Using GPAW 26.7.0 with PBEsol, I searched for the biaxial strain in the (0001) plane at which the volume per atom of ZnS (P6_3mc) comes to 19.510 Å³, within 0.050 Å³. The runs are limited to the following settings: 0, +1.2, +2.4 and +3.6 %.

Starting at 0 % gives 19.199 Å³. The value so far is too low. Since stretching a crystal usually gives it more volume, the next run goes to +2.4 %, which gives 19.834 Å³. A linear estimate gives about +1.2 %. The closest available setting is +1.2 %, with 19.515 Å³. That meets the target of 19.510 Å³ within the tolerance. The search is finished.